The aim here is to find the strain along [100] under uniaxial stress that gives Sn2SeS (P4/mmm) a volume per atom of 26.55 Å³, within 0.01 Å³. I ran the calculations with PBE in VASP 6.6.1. Runs can be done at -1.6, -0.8, 0, +0.8 and +1.6 % and at no other setting.

My first run was at -0.8 %. It gave 26.33 Å³.

The value so far is too low. Since stretching a crystal usually gives it more volume, I moved to 0 %, which gave 26.42 Å³.

A linear estimate from the last two runs points to about +1.16 %. I used +0.8 %, the closest available setting, and it gave 26.51 Å³.

The direction was right, but the step was too short, so the next run was at +1.6 %. It gave 26.55 Å³.

Since this lies within the tolerance, no further runs were needed. The search took four runs in total.